The mean nearest-neighbour distance of YS (rock salt) depends on the share of Y replaced by Pb. The setting at which it reaches 2.925 Å, within 0.010 Å, is located here by calculations with PBEsol in SIESTA 5.4.2. It should be understood that results can be obtained solely at 0, 25, 50, 75 and 100 %.

At 25 %, the starting point, the result is 2.794 Å.

The value falls short of the target. One run alone does not indicate the direction of change, so a further run follows at 0 %, giving 2.733 Å.

On a linear estimate from the preceding two runs, the target should be met near 79 %. The next run is at 75 %, the nearest setting available, and gives 2.922 Å.

This result agrees with the target of 2.925 Å within the tolerance, and the search ends after three runs.